This search determined the pressure at which the change in volume per atom of SrIrPb2O6 (Fm-3m) equalled -5.62 % within 0.30 %, using LDA in SIESTA 5.4.2. The runs were restricted to the following settings: 3, 6, 9 and 12 GPa.

A first calculation at 6 GPa yielded -4.03 %. The result was too high, and by itself it could not show the direction to take. A run at 12 GPa followed and gave -7.23 %. From the last two runs, a linear estimate placed the target at roughly 9.0 GPa. The nearest setting available was 9 GPa, which gave -5.69 %. This met the tolerance, and the search stopped after three runs.